This section asks which of 11 crystals of space group R3m reaches a maximum zone-centre phonon frequency without LO shift of 676.3 cm⁻¹, to within 20.0 cm⁻¹. Candidates are calculated one by one with LDA in Quantum ESPRESSO 7.5.

The mean atomic mass of each candidate is already known and listed below.

```
candidate  mean atomic mass (u)
MgCdSe2                    73.7
YSc2AlN4                   32.7
ZnCdSe2                    83.9
HgZnTe2                   130.3
Be3CdSe3S                  51.1
MgZnSe2                    61.9
ZnSiN2                     30.4
MgHgS2                     72.3
ZnCdTe2                   108.2
Al2PN                      24.7
MgHgSe2                    95.7
```

Earlier results for crystals of space group R3m show that those with a higher mean atomic mass mostly have a lower maximum zone-centre phonon frequency without LO shift. This guides the choice of candidates.

Beginning with Be3CdSe3S, the calculated maximum zone-centre phonon frequency without LO shift is 543.9 cm⁻¹.

Being below the target, this calls for a candidate with a lower mean atomic mass. YSc2AlN4, at 32.7 u, gives 675.7 cm⁻¹.

This value is within the tolerance. The search thus ends after two runs with this crystal.